## The band gap of crystals with the half-Heusler structure and the search for a wanted value

The target is a band gap of 0.55 eV, with a tolerance of 0.09 eV, and the candidates are 14 crystals with the half-Heusler structure. Their band gap is calculated one by one with GLLB-SC in GPAW. The crystal structures used here had been relaxed beforehand with PBEsol.

The table below lists the candidates together with their mean atomic mass, which is already known.

| candidate | mean atomic mass (u) |
|---|---|
| LiZnN | 29 |
| ScPdSb | 91 |
| LiZnP | 34 |
| LiMgAs | 35 |
| ZrPdSn | 105 |
| HfPtSi | 134 |
| ZrPtGe | 120 |
| LiMgSb | 51 |
| LiAgTe | 81 |
| ZrNF | 41 |
| LiZnSb | 65 |
| ScAuGe | 105 |
| NbFeSb | 90 |
| TiPdSn | 91 |

Among crystals with the half-Heusler structure, earlier results show that those with a higher mean atomic mass mostly have a smaller band gap. This trend guided the choice of candidates.

1. The search begins with NbFeSb, for which the calculation gives 1.27 eV.
2. With the result too high, ZrPdSn is chosen next for its higher mean atomic mass of 105 u. It gives 0.51 eV.

This crystal is therefore the one that was sought, found after two runs.